Finding a crystal with a given formation energy among crystals that contain tungsten

Calculations with r2SCAN in VASP are used to search 14 crystals that contain tungsten. The target is a formation energy of −2.54 eV/atom, with a tolerance of 0.10 eV/atom. One candidate is calculated at a time.

The mean atomic mass requires no new calculation. The table shows it for every candidate.

```
candidate          mean atomic mass (u)
Nb2WMoAs4 (Pmm2)                   95.7
AlFe2W (Heusler)                   80.6
AlWO4 (P2_1/c)                     45.8
W2SiGe (Pmmm)                     117.1
WMo2N3 (Cm)                        69.6
ZrWGe2 (P-6m2)                    105.1
AlW3 (Immm)                       144.6
Ta3Nb4W2Mo (Amm2)                 137.8
Sr2PdWO6 (Fm-3m)                   56.1
TcW3 (Pm-3n)                      162.1
AgRu5WMo (Amm2)                   111.6
HfTiWSi6 (P2)                      64.3
CsWN2F (P4/mmm)                    72.8
W2Si3Ge (P2/m)                     87.4
```

Earlier results suggest a rule that holds for crystals that contain tungsten. Where the mean atomic mass is higher, the formation energy is mostly higher as well. We follow this rule in choosing candidates.

The starting candidate is Nb2WMoAs4. The value obtained is −0.44 eV/atom. This is too high. The next candidate should have a lower mean atomic mass. We take Sr2PdWO6, with a mean atomic mass of 56.1 u. It gives −2.33 eV/atom. A linear estimate from the last two results points to a mean atomic mass near 51.7 u. The closest candidate left is AlWO4, with 45.8 u. Its value is −2.59 eV/atom. With this result the target is met. The search ends here.